For AlRu (CsCl type), the pressure giving an entropy at 298 K of 23.51 J/(K·mol of atoms), with a tolerance of 0.10 J/(K·mol of atoms), was searched for. The calculations were carried out at the PET-OMAD-S level using UPET 0.3.1. For this search, computations are limited to the settings 0, 3, 6 and 12 GPa.

At 3 GPa, a value of 25.02 J/(K·mol of atoms) was obtained in the first run. With the value above the target and only one run available, a second point was required. At 6 GPa, 24.48 J/(K·mol of atoms) was obtained. Drawing a straight line through the last two points yields about 11.4 GPa for the target. The next run was therefore performed at 12 GPa, giving 23.50 J/(K·mol of atoms). This lies within the tolerance, and the search is ended.